At which strain along [001] under uniaxial stress does the density of states near the Fermi level of PdIr2 (I4/mmm) come to 1.058 states/eV per atom, within 0.006 states/eV per atom? This is determined below with SCAN in VASP. The settings considered here are restricted to -4.5, -3, -1.5 and 0 %.

The first run, at 0 %, yields 1.091 states/eV per atom. The first calculation used the setting at one end of the range and gave a value above the target. The search was accordingly restricted to the remaining side, where −1.5 % yielded 1.056 states/eV per atom. The result is therefore sufficiently close to the target of 1.058 states/eV per atom, and no further runs were needed. An exact value of 1.058 states/eV per atom would correspond, by interpolation between the runs, to roughly −1.41 %.